Selecting among crystals with the antifluorite structure by volume per atom

The search covers 8 crystals with the antifluorite structure for a volume per atom of 14.07 Å³ ± 0.30 Å³. Each candidate is calculated separately with PBEsol+D3(BJ) in VASP.

The table gives the known mean atomic mass of every candidate.

```
candidate  mean atomic mass (u)
Al2Pt                        83
Sc2C                         34
Li2S                         15
Na2S                         26
Li2Se                        31
Sr2Rh                        93
In2Au                       142
Li2O                         10
```

The choice is guided by earlier results for crystals with the antifluorite structure: where the mean atomic mass is higher, the volume per atom is mostly larger as well. The search starts with Li2O: volume per atom is 7.60 Å³. To raise the value, Sc2C (mean atomic mass 34 u, so higher) is tried: 14.04 Å³. The target is met within the tolerance, and this crystal ends the search.